Which of the films that contain tellurium has the wanted electron affinity

One candidate at a time, PBEsol runs in VASP 6.6.1 look for a crystal among 11 films that contain tellurium with an electron affinity of 2.325 eV, within 0.030 eV.

Earlier calculations give the band gap of each candidate:

```
candidate        crystal structure    film  band gap (eV)
SrTe(110)                rock salt   4.7 Å           2.30
MgCdTeS(11-20)                 R3m   6.5 Å           1.91
LiScTe2(11-20)                 R3m   9.2 Å           0.80
MgCdTe2(11-20)                 R3m   6.9 Å           1.88
GeSnTe2(110)                P4/mmm  12.2 Å           0.33
NaInTeSe(100)                 C2/m   4.0 Å           2.12
Hg3Te2Se(100)                I-4m2   6.8 Å           0.57
ZnHg2Te2Se(100)               Imm2   8.8 Å           0.68
HgTe(110)              zinc blende   9.2 Å           0.60
Cd4HgTe4Se(010)               Imm2  11.4 Å           0.80
Ge3SnTe4(010)                   Cm  10.6 Å           0.38
```

For films that contain tellurium, earlier results suggest that the electron affinity is mostly smaller where the band gap is larger, so the choice follows the band gap.

First up is NaInTeSe(100), at 3.659 eV. The result is too high. Next comes SrTe(110), whose band gap is larger (2.30 eV). It gives 2.334 eV. SrTe(110) meets the target with 2.334 eV, after two runs.